Search among crystals of space group P6_3/mmc for a target mean nearest-neighbour distance

This section describes a search among 9 crystals of space group P6_3/mmc for a mean nearest-neighbour distance of 2.7357 Å, with a tolerance of 0.0300 Å. Calculations are performed with SevenNet-0 in SevenNet 0.13.0, one candidate at a time.

The candidates are listed below together with their mean atomic mass, which is known beforehand.

```
candidate  mean atomic mass (u)
TiMn2                     52.58
Zr2AlC                    55.36
Nb2Al                     70.93
HfMn2                     96.12
NbFe2                     68.20
ZrMn2                     67.03
LuGaO3                    58.54
CeCuSn                   107.46
Ta3Al3C5                  62.17
```

In earlier results for crystals of space group P6_3/mmc, the mean nearest-neighbour distance is mostly larger when the mean atomic mass is higher. The selection of candidates is based on this. The search starts with TiMn2, which gives 2.4793 Å. This result is below the target, so a crystal with a higher mean atomic mass is taken next: Nb2Al, whose mean atomic mass is 70.93 u. It gives 2.7174 Å. This crystal is therefore accepted as the one looked for, and the search is concluded.